Using PBEsol in VASP, we calculate the ionisation energy of 12 films that contain lead one by one until a value of 4.25 eV, within 0.06 eV, is found. For each candidate, the band gap from earlier calculations is given in the table below.

```
candidate          crystal structure                     film  band gap (eV)
BaPbTe2(110)                       –  10 Å, Pb at the surface            0.8
SrPbF4(11-20)                   R-3m                    6.2 Å            4.4
Pb2TeSe(11-20)                  R-3m                    4.5 Å            1.3
Pb5TeSe2S2(11-20)               R-3m                    4.3 Å            1.5
Pb5TeSeS3(11-20)                 R3m                    4.3 Å            1.5
Pb5Se4S(110)                  I4/mmm                    9.1 Å            0.7
Pb5Te2Se2S(11-20)                R3m                    8.8 Å            1.0
CsPbI3(010)                     Pnma                    4.8 Å            3.1
PbSe(001)                  rock salt                   15.3 Å            0.6
Pb3TeSe2(110)                   P2/m                    3.8 Å            0.3
HfPbO3(001)                     Pnma                    8.7 Å            1.9
PbSbAsO6(11-20)                 P312                    5.1 Å            2.8
```

In films that contain lead, as earlier results show, those with a larger band gap mostly also have a higher ionisation energy. The search is directed accordingly.

The search begins with Pb5TeSe2S2(11-20). Its ionisation energy is 4.75 eV. The value exceeds the target, so we turn to a smaller band gap and calculate Pb5Se4S(110) (0.7 eV), which yields 4.43 eV. A linear estimate from the last two results places the target near a band gap of 0.3 eV. The closest remaining candidate is Pb3TeSe2(110) (0.3 eV), which yields 4.26 eV. With this result, the crystal sought has been found, after three runs in total.